# On the biaxial strain in the (010) plane required for a given effective hole mass of Cd4B3SbO10 (Cm)

The aim was an effective hole mass of 2.406 mₑ for Cd4B3SbO10 (Cm), to within 0.002 mₑ, by adjusting the biaxial strain in the (010) plane. The calculations used LDA in CP2K. These values refer to structures relaxed beforehand with PBE. The available settings are limited to -3, -2, -1 and 0 %, so the answer has to be taken from among these.

At 0 %, the calculation gives 2.401 mₑ.

An extreme setting was used first, and the value it produced is too low. The remaining options are all on one side, so the next run is at −1 %, with the result 2.406 mₑ.

The result is within the tolerance, which ends the search after two runs.